At which biaxial strain in the (001) plane does the density of states near the Fermi level of Co4Ru2WMo (Amm2) reach 0.905 states/eV per atom, within 0.006 states/eV per atom? Calculations with PBEsol in VASP 6.6.1 answer this. The settings available for runs are 0, +1, +2 and +3 %, and no others.

At 0 %, the first run yields 0.793 states/eV per atom. The first run at an extreme setting gave a value that was too low. This leaves settings on one side only. We therefore try +1 %. The result is 0.827 states/eV per atom. A straight line through the last two runs reaches the target at about +3.3 %. The nearest available setting is +3 %. It gives 0.906 states/eV per atom. This result meets the target. The search stops after three runs.

The table gives each run in the sequence in which it was done.

\begin{tabular}{lr}
\hline
strain (\%) & DOS within 0.2 eV of the Fermi level (states/eV per atom) \\
\hline
0 & 0.793 \\
1 & 0.827 \\
3 & 0.906 \\
\hline
\end{tabular}